The aim here is a Debye temperature of 269 K for ZnTe (zinc blende), to within 5 K, by adjusting the share of Zn replaced by Be. Each trial is a calculation with PET-OMAD-S in UPET. The calculations can only be carried out at a fixed set of settings, namely 0, 25, 50, 75 and 100 %.

The search opens at 100 %, with a result of 322 K.
The first run already used a setting at one end of the available range, and its result came out too high. That leaves only settings on one side to try, so the next run uses 50 %. It gives 270 K.
This is close enough to the target of 269 K, so the search stops after two runs.